To find which of 14 crystals of space group Cm reaches a shear modulus of 19.40 GPa, to within 2.00 GPa, the candidates go through MACE-MPA-0+D3(BJ) calculations in MACE one at a time.

The following table lists the volume per atom of the candidates, known from earlier calculations.

```
candidate        volume per atom (Å³)
Al6GaP7                        20.162
ZnBe3TeSe2S                    18.896
Ti3VO8                         12.031
BiSb3Te3Se3                    29.423
AlGa3In2N6                     12.476
Na4TiZn2SnSe6S2                24.136
Ga5In3TeSe7                    27.387
BiSb3Se6                       26.741
Bi3SbTe5Se                     32.643
ZrTi5N4O6                      11.996
Al3Ga2Sb2As3                   24.947
ZnBe3Te2SeS                    20.073
ZrSn2Se3S3                     24.060
Zn2Ga3InO8                     11.419
```

Among crystals of space group Cm, a larger volume per atom has mostly gone with a lower shear modulus in earlier results, and the search uses this to pick candidates.

For ZnBe3TeSe2S, the first candidate, the result is 38.69 GPa.

The result is too high. Aiming lower, we pick a candidate with a larger volume per atom, namely Na4TiZn2SnSe6S2 with 24.136 Å³, and obtain 10.35 GPa.

A linear estimate from the last two results points to a volume per atom near 22.463 Å³. The closest remaining candidate is ZrSn2Se3S3, with 24.060 Å³, and its result is 18.20 GPa.

The value lies within the tolerance, which makes this crystal the answer to the search.